Find, among 13 films with (010) faces, one with an ionisation energy of 6.7 eV within 0.1 eV. Each candidate is calculated in turn with HSE06@PBE in GPAW 26.7.0. The geometries come from an earlier relaxation with another method, r2SCAN.

Start from band gap, known for each candidate from earlier calculations.

| candidate | crystal structure | film | band gap (eV) |
|---|---|---|---|
| Ag2S(010) | Cmcm | 6.9 Å | 2.98 |
| AlGaS3(010) | Cc | 6.4 Å | 3.29 |
| Al4GaAs5(010) | Cm | 4.0 Å | 2.58 |
| ZnCdHgTe3(010) | Imm2 | 4.5 Å | 2.30 |
| In3AsP2(010) | Imm2 | 12.6 Å | 1.35 |
| KSb2(010) | C2/m | 6.3 Å | 0.15 |
| MgCdHgTe3(010) | Imm2 | 9.2 Å | 1.99 |
| AlIn2As3(010) | Imm2 | 18.9 Å | 1.33 |
| Ge2SiN4(010) | P2_1/m | 6.0 Å | 2.67 |
| AlGa2As2P(010) | Imm2 | 4.0 Å | 2.48 |
| PbSnS2(010) | Amm2 | 8.2 Å | 1.72 |
| ZnCdSeS(010) | Pmc2_1 | 7.0 Å | 2.66 |
| Ca2PbO4(010) | Pbam | 4.9 Å | 3.14 |

Guide: in earlier results for films with (010) faces, the ionisation energy is mostly higher where the band gap is larger.

The first candidate is KSb2(010), with an ionisation energy of 2.5 eV. The result is below the target, so we move to a larger band gap and take AlGaS3(010), at 3.29 eV. Result: 6.7 eV. This crystal meets the tolerance and ends the search.